Screening crystals of space group I-4m2 by density

The goal here is to find, among 9 crystals of space group I-4m2, a crystal with a density of 4.958 g/cm³, within 0.080 g/cm³. Each candidate is calculated separately with PET-MAD-S 1.6 in UPET 0.3.1. We already have the mean atomic mass for all candidates, as listed below.

```
candidate   mean atomic mass (u)
GeBiSbS4                   75.94
AlIn2As3                   80.23
AlIn2N3                    49.77
Al3Ga2As4P                 55.11
Sc2GeTe4                   96.13
AlGa4As5                   68.05
SnPb                      162.95
AlIn2P3                    58.26
Zn3Be2SeS4                 42.14
```

Among crystals of space group I-4m2, earlier results suggest that the density is mostly higher when the mean atomic mass is higher. The search makes use of this trend.

We begin with AlIn2P3. Its density comes out as 4.055 g/cm³. That is too low. Moving to a higher mean atomic mass, we take AlIn2As3, whose mean atomic mass is 80.23 u. Its result is 5.039 g/cm³. Drawing a straight line through the previous two points, the target should be near a mean atomic mass of 78.42 u. The nearest remaining candidate is GeBiSbS4, at 75.94 u, which gives 5.272 g/cm³. The result for GeBiSbS4 went the wrong way, despite the rule of thumb. The mean atomic mass alone does not settle the question, so we keep searching. Since the result is above the target, we look for a lower mean atomic mass. AlGa4As5, at 68.05 u, gives 4.946 g/cm³. With a result this close to 4.958 g/cm³, this crystal is the answer, found after four runs.